The aim is to find the strain along [100] under uniaxial stress that brings the density of Ga2InP3 (I-4m2) to 4.31 g/cm³, within 0.01 g/cm³. We answer this with rev-vdW-DF2 in CP2K. The available settings are limited to -3.6, -2.4, -1.2 and 0 %.

We start at 0 % and obtain 4.26 g/cm³. So far the result is too low. From physics, stretching a crystal usually lowers its density. This points to -2.4 %, and the run gives 4.31 g/cm³. The result meets the target of 4.31 g/cm³ within the tolerance, so the search stops after two runs.